I want to find which of the 10 crystals that contain scandium reaches a c-axis phonon-limited resistivity at 300 K of 69.30 μΩ cm, within 2.00 μΩ cm. To answer this I calculate one candidate at a time with PBEsol in the unnamed code. For each candidate, the Fermi velocity is known from earlier calculations:

<table>
<tr><th>candidate</th><th>structure</th><th>mean Fermi velocity (×10⁵ m/s)</th></tr>
<tr><td>ScS</td><td>NiAs type</td><td>3.740</td></tr>
<tr><td>Sc2TeSe</td><td>R-3m</td><td>3.373</td></tr>
<tr><td>Sc2GeTe</td><td>R-3m</td><td>5.870</td></tr>
<tr><td>Sc2GeS</td><td>R-3m</td><td>4.258</td></tr>
<tr><td>ScAg2</td><td>I4/mmm</td><td>5.204</td></tr>
<tr><td>ScZrN2</td><td>R-3m</td><td>8.138</td></tr>
<tr><td>Sc2AsSe</td><td>R-3m</td><td>5.831</td></tr>
<tr><td>Sc2ZnGa</td><td>P4/mmm</td><td>3.420</td></tr>
<tr><td>ScCu2</td><td>I4/mmm</td><td>5.037</td></tr>
<tr><td>ScB2</td><td>P6/mmm</td><td>6.080</td></tr>
</table>

Earlier results for crystals that contain scandium show that those with a higher Fermi velocity mostly have a lower c-axis phonon-limited resistivity at 300 K. This relation guides the choice among the candidates.

Starting with ScS, I obtain a c-axis phonon-limited resistivity at 300 K of 21.45 μΩ cm. The value lies below the target, which points to a lower Fermi velocity. The next candidate is Sc2TeSe, with 3.373 ×10⁵ m/s, and it yields 136.19 μΩ cm. From the last two runs, a straight line reaches the target at a Fermi velocity of about 3.587 ×10⁵ m/s. I took Sc2ZnGa (3.420 ×10⁵ m/s), the nearest one left, and got 22.99 μΩ cm. After three runs, I have no candidate to propose. The results and the rule I followed point to a Fermi velocity between 3.373 ×10⁵ m/s and 3.420 ×10⁵ m/s for the wanted crystal, yet every untried candidate lies outside that range. Of the crystals computed, Sc2ZnGa came closest, with 22.99 μΩ cm.